The question is which of 11 aluminium-doped crystals that contain oxygen has a change in volume per atom of -0.30 %, within 0.06 %. The change in volume per atom is calculated for one candidate at a time with r2SCAN in the unnamed plane-wave code.

From earlier calculations, distance to the site's neighbours is available for every candidate and is given in the table below.

| candidate | crystal structure | defect | mean distance to neighbours (Å) |
|---|---|---|---|
| Ta2NiO6 | P4_2/mnm | Al-doped, cell of 36 atoms | 1.96 |
| Pt2Bi2O7 | Fd-3m | Al-doped, cell of 44 atoms | 1.96 |
| ZrHfTi2O8 | Cm | Al-doped, cell of 36 atoms | 1.92 |
| MgZn5O6 | Cm | Al-doped, cell of 36 atoms | 1.79 |
| Mg2HfGeO6 | R3 | Al-doped, cell of 40 atoms | 1.94 |
| Y2ZnNiO6 | R-3 | Al-doped, cell of 40 atoms | 1.91 |
| BaGeB2O6 | R-3 | Al-doped, cell of 70 atoms | 1.89 |
| NbGaO4 | C2/m | Al-doped, cell of 36 atoms | 1.92 |
| Zn3CdO4 | Pm | Al-doped, −1.5% biaxial strain in the (001) plane, cell of 32 atoms | 1.79 |
| ZrTi2Pb3O9 | Cmm2 | Al-doped, cell of 30 atoms | 1.80 |
| Cd3Cu2Sn3O8 | C2 | Al-doped, cell of 32 atoms | 1.80 |

For aluminium-doped crystals that contain oxygen, earlier results show that a larger distance to the site's neighbours mostly goes with a smaller change in volume per atom. This was used to guide the choice.

The first candidate is Al-doped Ta2NiO6, for which a change in volume per atom of -1.22 % is obtained. This is too low, so a crystal with a smaller distance to the site's neighbours is taken next: Al-doped BaGeB2O6, with a distance to the site's neighbours of 1.89 Å. It gives -0.27 %. With the target of -0.30 % matched within tolerance, the search ends at this crystal after two runs.